## Search over strain along [001] under uniaxial stress for the target volume per atom of Al8CuPtIr2 (C222)

The aim here is to find the strain along [001] under uniaxial stress at which Al8CuPtIr2 (C222) has a volume per atom of 15.68 Å³, to within 0.01 Å³. The runs were done with PBEsol in GPAW 26.7.0. Calculations are available only at the following settings: -1.2, 0, +1.2 and +2.4 %.

At 0 %, the starting point, the result is 15.55 Å³. The value so far is too low. Since stretching a crystal usually gives it more volume, the next setting to try is +2.4 %, which gives 15.68 Å³. That is close enough to the target of 15.68 Å³, and the search ends.